# Target mean nearest-neighbour distance within crystals that contain nickel

Goal: find which of 8 crystals that contain nickel has a mean nearest-neighbour distance of 2.1293 Å, within 0.0200 Å. We calculate the mean nearest-neighbour distance one candidate at a time with MACE-MPA-0 in MACE. The candidates with their known mean atomic mass:

```
candidate,mean atomic mass (u)
NiCu5O8 (R-3m),36.0
MnAlFeNi (F-43m),49.1
Li2InNi (F-43m),46.8
CrNiPdPt (P2/m),103.0
MnNiO2 (I4_1/amd),36.4
FeNi2Pt (P-6m2),92.1
GaNi2 (P6_3/mmc),62.4
Ni3IrSi2Ge2 (Pm),71.2
```

Earlier results for crystals that contain nickel show that those with a higher mean atomic mass mostly have a larger mean nearest-neighbour distance, which helps pick the next candidate. The first run is CrNiPdPt, giving 2.6666 Å. Since the value exceeds the target, the next candidate is MnAlFeNi, whose mean atomic mass is lower at 49.1 u. Its result is 2.4880 Å. Too high, so we chose NiCu5O8, with a lower mean atomic mass of 36.0 u. It gives 1.9461 Å. The linear estimate points to a mean atomic mass of about 40.4 u. Closest among the rest is MnNiO2, with 36.4 u. Result: 2.1304 Å. So this crystal is the one the search was after. Done after four runs.